A search over crystals that contain aluminium for a chosen minimum direct gap

Here the question is which crystal among 11 crystals that contain aluminium reaches a minimum direct gap of 4.547 eV, within 0.100 eV. We calculate the minimum direct gap candidate by candidate with r2SCAN+D3(BJ) in the unnamed plane-wave code.

Below you find the mean atomic mass of each candidate, taken as known before the search starts.

| candidate | structure | mean atomic mass (u) |
|---|---|---|
| AlGa4InP6 | R3 | 50.5 |
| Al2SbP | R3m | 51.7 |
| AlAgSe2 | P3m1 | 73.2 |
| Al3GaIn4S12 | R3 | 49.7 |
| Al2Ga2SiO8 | C2/m | 26.9 |
| AlGaO3 | Cm | 28.9 |
| Al2Se5 | C2/m | 64.1 |
| AlInO3 | R-3c | 38.0 |
| Li3AlGa2Se3S3 | Cm | 43.4 |
| Al3Ga2As5 | R3m | 59.5 |
| AlHO2 | Cmc2_1 | 15.0 |

We can guide the search with a trend seen in earlier results for crystals that contain aluminium: where the mean atomic mass is higher, the minimum direct gap is mostly smaller.

We start with Li3AlGa2Se3S3, whose minimum direct gap comes out as 1.511 eV. Too low. A crystal with a lower mean atomic mass should bring us closer, so we try AlHO2 with 15.0 u, which gives 6.278 eV. A straight line through the last two results puts the target at a mean atomic mass of about 25.3 u. Nearest remaining: Al2Ga2SiO8 (26.9 u), which gives 4.539 eV. This is the crystal we wanted, found after three runs.